This search determined the share of Ga replaced by In at which the lattice parameter a of AlGa3AsP3 (R3m) equalled 6.823 Å within 0.020 Å, using PBE in VASP 6.6.1. Only the settings 0, 33.3, 66.7, 83.3 and 100 % were open to calculation.

A first calculation at 66.7 % yielded 7.075 Å. The result exceeded the target, but one run alone did not indicate the direction. A second run at 100 % gave 7.216 Å. The straight line through the two most recent results crossed the target near 7 %. At 0 %, the nearest available setting, the result was 6.810 Å. This was within the tolerance, and the search ended.